Among 13 crystals that contain indium, you look for a formation energy of -0.216 eV/atom, with a tolerance of 0.030 eV/atom. The calculations run one by one in Quantum ESPRESSO 7.5 with PBEsol.

You start from the known mean atomic masses of the candidates, listed below.

```json
[
  {"candidate": "LaScIn2O6 (R3)", "mean atomic mass (u)": 50.95},
  {"candidate": "ZnAl3In (P-1)", "mean atomic mass (u)": 52.23},
  {"candidate": "GaInAsP (Cm)", "mean atomic mass (u)": 72.61},
  {"candidate": "GaIn4Sb4P (Cm)", "mean atomic mass (u)": 104.70},
  {"candidate": "InBSbP (P3m1)", "mean atomic mass (u)": 69.59},
  {"candidate": "AlIn3Sb3As (R3m)", "mean atomic mass (u)": 101.46},
  {"candidate": "Al2InAs2N (I-4m2)", "mean atomic mass (u)": 55.44},
  {"candidate": "TiAlInP3 (P3m1)", "mean atomic mass (u)": 47.10},
  {"candidate": "MnInNiAu (F-43m)", "mean atomic mass (u)": 106.36},
  {"candidate": "GaIn2BAs4 (Pm)", "mean atomic mass (u)": 76.23},
  {"candidate": "YInMoSiS8 (I-4m2)", "mean atomic mass (u)": 48.69},
  {"candidate": "ScAlIn4As2N4 (P3m1)", "mean atomic mass (u)": 61.42},
  {"candidate": "InNi2Au (F-43m)", "mean atomic mass (u)": 107.29}
]
```

For crystals that contain indium, previous calculations show that mean atomic mass and formation energy mostly rise together. A higher mean atomic mass thus points to a higher formation energy, and we choose accordingly.

For LaScIn2O6, the first candidate, you obtain -2.580 eV/atom. The result lies below the target. You move to a higher mean atomic mass and pick InNi2Au (107.29 u), which yields 0.015 eV/atom. A linear estimate from the last two results points to a mean atomic mass near 102.27 u. The closest remaining candidate is AlIn3Sb3As (101.46 u), which yields -0.016 eV/atom. A straight line through the two latest results reaches the target at a mean atomic mass of about 63.85 u. The best match left is ScAlIn4As2N4 (61.42 u), and it yields -0.233 eV/atom. The value is close enough to -0.216 eV/atom, so this crystal is the answer.